We look among 15 crystals that contain sodium for one whose entropy at 298 K is 35.2 J/(K·mol of atoms), to within 0.9 J/(K·mol of atoms). Each candidate is calculated separately with PBEsol in VASP 6.6.1.

For each candidate we already have the mean atomic mass:

\begin{tabular}{lrr}
\hline
candidate & structure & mean atomic mass (u) \\
\hline
NaGaSe2 & R-3m & 62.66 \\
NaZnAs & P4/nmm & 54.43 \\
NaTiO2 & R-3m & 25.71 \\
KNa3Mg4Sb4 & I4mm & 57.69 \\
NaAgCl2 & P4/mmm & 50.44 \\
NaLi3Te2 & Pn-3m & 49.84 \\
K5Na3S4 & P-43m & 32.73 \\
NaCoO2 & R-3m & 28.48 \\
Na4ICl3 & Pm-3m & 40.65 \\
Na4HF3 & Pm-3m & 18.75 \\
NaCaP & P-62m & 31.35 \\
Cs2NaYF6 & Fm-3m & 49.17 \\
Na4I3Br & Pm-3m & 69.07 \\
Na3ScIn2S6 & C2/m & 44.66 \\
NaLi3S2 & Pn-3m & 17.99 \\
\hline
\end{tabular}

For crystals that contain sodium, earlier results point one way: a higher mean atomic mass mostly comes with a higher entropy at 298 K. The choice of candidate follows this. First candidate: Na3ScIn2S6. Its entropy at 298 K comes out at 31.4 J/(K·mol of atoms). Since that is too low, we pick a crystal with a higher mean atomic mass, namely NaAgCl2 at 50.44 u. It gives 41.7 J/(K·mol of atoms). A linear estimate puts the required mean atomic mass at about 46.79 u. Among the remaining crystals Cs2NaYF6, at 49.17 u, is nearest. Its result is 35.2 J/(K·mol of atoms). This is the crystal that was sought, with a value matching 35.2 J/(K·mol of atoms).